# Density among crystals that contain ruthenium

Question: which of 13 crystals that contain ruthenium has a density of 9.21 g/cm³, within 0.20 g/cm³? The density is calculated with PBE in SIESTA 5.4.2, one candidate at a time. The table gives the mean atomic mass, known for all candidates.

\begin{tabular}{lrr}
\hline
candidate & structure & mean atomic mass (u) \\
\hline
Ru4Si3Ge & Pm & 70.15 \\
LuRu3B2 & P6/mmm & 83.30 \\
SrRuO3 & P4/mmm & 47.34 \\
CoNi2RuSi8 & P2/m & 41.84 \\
NdRu3Si2 & P6/mmm & 83.94 \\
CoNiRuSi6 & Imm2 & 43.02 \\
RuMoN2 & Pnnm & 56.26 \\
LiRu6P4 & P-6m2 & 67.02 \\
Al5RuW2 & P4/mmm & 75.46 \\
Co2Ni2RuSi10 & Imm2 & 41.14 \\
CoNi2RuSi8 & Cm & 41.84 \\
GaRu & Pnma & 85.40 \\
IrRuSi4 & R-3m & 67.61 \\
\hline
\end{tabular}

In crystals that contain ruthenium, the density is mostly higher where the mean atomic mass is higher. Earlier results show this, and we use it to choose. The search begins with Al5RuW2, whose density is 8.27 g/cm³. The value falls short. The choice moves to a higher mean atomic mass: NdRu3Si2, at 83.94 u. It gives 8.32 g/cm³. The last result is too low. So a crystal with a higher mean atomic mass is next: GaRu, with 85.40 u. It gives 9.31 g/cm³. The result is within the tolerance. The search ends with this crystal.